# Selection among crystals that contain indium by longitudinal speed of sound

Among 13 crystals that contain indium, we seek one with a longitudinal speed of sound of 7.3 km/s within 0.2 km/s. The longitudinal speed of sound is calculated for one candidate at a time with SevenNet-0+D3(BJ) in SevenNet. Previously calculated values of the mean nearest-neighbour distance are available for all candidates and are reported in the table that follows.

```
candidate,structure,mean nearest-neighbour distance (Å)
AlGa3In2Sb6,P3m1,2.689
CuInS2,Ama2,2.322
Ga2InBiO6,P-3m1,2.029
ZnIn2Se2S2,Cmm2,2.428
YSc3Al4In4N12,P3m1,2.172
AlInCu2O4,C2/m,1.901
Sc2InN3,Immm,2.244
MgIn4CdO8,F-43m,2.143
Al3InO6,R3,1.899
LiInO2,P4_12_12,1.972
ScInO3,R3m,2.092
In4Si3GeO14,R-3m,1.889
GaIn4Sb3As2,Cm,2.659
```

As earlier results for crystals that contain indium show, candidates whose mean nearest-neighbour distance is larger usually have a longitudinal speed of sound that is lower. The search is steered by this trend.

The first candidate is AlInCu2O4, with a calculated longitudinal speed of sound of 6.0 km/s.

With the result too low, In4Si3GeO14 is selected for its smaller mean nearest-neighbour distance (1.889 Å). Its calculated value is 7.3 km/s.

Its result meets the target of 7.3 km/s, so this is the crystal that was looked for.